The density of crystals with the cubic Laves structure compared with a target value

We look for a crystal with a density of 11.93 g/cm³, allowing 0.30 g/cm³, among 9 crystals with the cubic Laves structure. One candidate at a time is calculated with SevenNet-0 in SevenNet 0.13.0. The following table gives the known mean atomic mass of every candidate.

```
candidate  mean atomic mass (u)
HfNi2                        99
HfFe2                        97
HfV2                         93
MgRu2                        75
NaAs2                        58
KSn2                         92
ScAl2                        33
CaPt2                       143
MgZn2                        52
```

To choose among the candidates, we use what earlier results for crystals with the cubic Laves structure show: a higher mean atomic mass mostly comes with a higher density.

1. The search starts with KSn2, which gives 4.69 g/cm³.
2. Because this is too low, we try CaPt2, which has a higher mean atomic mass (143 u), and obtain 12.37 g/cm³.
3. That is too high, so the next candidate has a lower mean atomic mass: HfNi2, with 99 u. It gives 11.90 g/cm³.

This is close enough to 11.93 g/cm³, so this crystal is the answer to the search.